### The formation energy of crystals of space group Cm compared with a target value

Which of 13 crystals of space group Cm has a formation energy of -0.270 eV/atom, within 0.030 eV/atom? The formation energy is calculated with PBE+D3(BJ) in CP2K, one candidate at a time.

Previous calculations provide the volume per atom of each candidate. They are listed in the table below.

```
candidate	volume per atom (Å³)
In4BSb3As2	28.770
In4SbAs2P	29.546
BiSb3Te4Se2	30.897
In5SbAs3P	29.416
Ga2In4Sb3As3	29.948
ZnSiO3	10.143
AlGa3In2As6	24.783
Al5SbAs3P	23.475
Ga5SbAs3P	23.643
BiSbS3	24.184
Cd3Se2S	27.598
Bi2Sb2P3I3	31.145
Ga3BSbAs3	21.936
```

To choose among the candidates, we use what earlier results for crystals of space group Cm show: a larger volume per atom mostly comes with a higher formation energy.

For Al5SbAs3P, the first candidate, the calculated formation energy is -0.379 eV/atom. The value is too low. A larger volume per atom should help, so AlGa3In2As6 (24.783 Å³) is next. Its result is -0.258 eV/atom. That is within the tolerance of the target, and this crystal is the one we wanted.